## Finding the share of Si replaced by Ge at which WSi2 (I4/mmm) reaches the wanted density of states near the Fermi level

The question is at which share of Si replaced by Ge the density of states near the Fermi level of WSi2 (I4/mmm) reaches 0.064 states/eV per atom, within 0.004 states/eV per atom. I answer it with HSE06 calculations in the unnamed plane-wave code. I can run the calculations at 0, 25, 50, 75 and 100 % and at no other settings.

The first run, at 25 %, gives 0.080 states/eV per atom. Too high so far, and one point does not show which way to move. A second run at 75 % gives 0.124 states/eV per atom. From the last two runs, a linear estimate gives about 7 %. The nearest available setting is 0 %, and there I get 0.066 states/eV per atom. It falls within the tolerance, which ends the search after three runs.